The aim is to find which of 12 crystals that contain silicon has a Debye temperature of 461 K within 20 K. Calculations with PBEsol in VASP 6.6.1 treat the candidates one after the other. We list the volume per atom of all candidates, taken from earlier calculations, in the table below.

| candidate | structure | volume per atom (Å³) |
|---|---|---|
| Mg3ZnSiGeO8 | P3m1 | 10.74 |
| SiS2 | Cc | 22.94 |
| W2Si3Ge | P4mm | 13.76 |
| Ti2SiSnO8 | Pmmm | 10.28 |
| ZrSiGeSnO8 | I-4m2 | 11.29 |
| CaCu2Si2 | I4/mmm | 15.79 |
| NbSiBi | P4/nmm | 19.10 |
| Si3Sb4 | P-43m | 27.31 |
| In2SiF6 | Fm-3m | 16.27 |
| OsSi | CsCl type | 12.68 |
| Pd6SiGe2 | P-6 | 14.51 |
| TiSiO4 | Pmmm | 9.18 |

The choice of candidates follows a trend seen in earlier results for crystals that contain silicon. In these, a larger volume per atom usually comes with a lower Debye temperature.

The first candidate is NbSiBi, whose Debye temperature comes out at 375 K. The value falls short of the target. We therefore choose In2SiF6, whose volume per atom is smaller at 16.27 Å³, and obtain 131 K. The result for In2SiF6 moves away from the target, against the rule of thumb, so the volume per atom is not all that counts. We continue the search. Since the result is too low, the next candidate has a smaller volume per atom. Ti2SiSnO8 (10.28 Å³) gives 721 K. A linear estimate from the last two results places the target near a volume per atom of 12.92 Å³. The nearest remaining candidate, OsSi with 12.68 Å³, yields 449 K. This makes it the crystal sought, and the search stops here.